We search 11 crystals that contain chlorine for a density of 6.38 g/cm³, allowing 0.10 g/cm³ either way. One candidate at a time, the density is calculated with PBEsol in GPAW.

We already know the mean atomic mass of all candidates, as the following table shows.

| candidate | mean atomic mass (u) |
|---|---|
| CdSnSbCl (Amm2) | 97.1 |
| Na3SbAs2Cl2 (Fmm2) | 51.4 |
| CsAgGe2Cl6 (P4/mmm) | 59.9 |
| CuCl (zinc blende) | 49.5 |
| Na2HgCl3 (P-3m1) | 58.8 |
| CdNiCl4 (I-4) | 52.2 |
| In2AuCl3 (P-3m1) | 88.8 |
| Ba2NiI2Cl4 (I4/mmm) | 81.0 |
| Na2BrCl (P4/nmm) | 40.3 |
| Rb2HfCl6 (Fm-3m) | 62.5 |
| RbKCl2 (R-3m) | 48.9 |

We can use what earlier results tell us about crystals that contain chlorine. In these, the ones with a higher mean atomic mass mostly also have a higher density, and this steers the search.

The first candidate is Na3SbAs2Cl2, and its density comes out at 3.61 g/cm³. The value lies below the target, so we turn to CdSnSbCl, whose mean atomic mass of 97.1 u is higher. It comes out at 6.43 g/cm³. With that, this crystal meets the target of 6.38 g/cm³, and no further candidates need checking.